**Which of the crystals of three elements comes closest to the wanted minimum direct gap**

The search concerns 15 crystals of three elements. The aim is to find one with a minimum direct gap of 1.508 eV ± 0.080 eV, calculating the candidates one at a time with B3PW91 in PySCF 2.15.1. The geometries come from an earlier relaxation with PBE+D3(BJ).

The mean atomic mass of each candidate is already known and is listed below.

```
candidate        mean atomic mass (u)
HfSeS (P3m1)                       97
BiSbTe3 (R3m)                     143
SnSeS (P3m1)                       77
WMoS4 (P-6m2)                      68
CuBiCl4 (C2/m)                     69
Bi2Te2Se (R3m)                    150
LaInTe3 (P3m1)                    127
ZrSeS (P3m1)                       67
Al2PN (P-6m2)                      25
SnSeS (P2/m)                       77
LaGaTe3 (P3m1)                    118
LiCuBr2 (P-4m2)                    58
WMoSe4 (P-6m2)                     99
SiPbCl6 (C2)                       56
LaAlTe3 (P3m1)                    110
```

The choice is guided by earlier results for crystals of three elements. In these, a higher mean atomic mass mostly accompanies a smaller minimum direct gap.

1. The search starts with ZrSeS, which gives 2.333 eV.
2. Since the value is too high, the search moves to a higher mean atomic mass. HfSeS, with 97 u, gives 2.855 eV.
3. Contrary to the expected tendency, HfSeS lies further from the target than before. The mean atomic mass alone does not decide the outcome, and the search goes on. A value above the target calls for a higher mean atomic mass. The choice is BiSbTe3, whose mean atomic mass is 143 u, and its result is 0.644 eV.
4. A linear estimate places the target at a mean atomic mass of about 125 u. Among those not yet calculated, LaInTe3 comes closest with 127 u. It yields 1.460 eV.

This crystal is the one sought, and the search ends.